The aim is to find the biaxial strain in the (110) plane that brings the mean nearest-neighbour distance of GaAlAs2 (P-4m2) to 2.451 Å, with a tolerance of 0.002 Å. Runs were done with PBEsol in GPAW 26.7.0. It should be kept in mind that calculations are possible at -1.2, 0, +1.2 and +2.4 % and at no other settings.

At 0 %, a value of 2.461 Å is obtained. The value so far is too high. Since stretching a crystal usually moves its atoms apart, the next run uses −1.2 %, which gives 2.450 Å. The target of 2.451 Å is thus met within tolerance, and the search stops here.